A search was made for the share of Ti replaced by Hf at which the lattice parameter b of TiSi2 (Fddd) equals 8.47 Å to within 0.02 Å, using PBE as implemented in Quantum ESPRESSO 7.5. Calculations are available only at 0, 25, 50, 75 and 100 %, so the search is confined to these settings.

A first run at 100 % produces 8.63 Å. With the first run placed at one end of the range of settings and its result too high, the remaining candidates all lay on one side, and the following run, at 75 %, gave 8.55 Å. Drawing a straight line through the last two points suggests a setting of about 50 %. The calculation at 50 %, the nearest possible value, gives 8.48 Å. This is close enough to the target of 8.47 Å, and the search ended after three runs.

A summary of every run described above, listed in chronological order, is provided in the table below.

| share replaced (%) | b (Å) |
|---|---|
| 100 | 8.63 |
| 75 | 8.55 |
| 50 | 8.48 |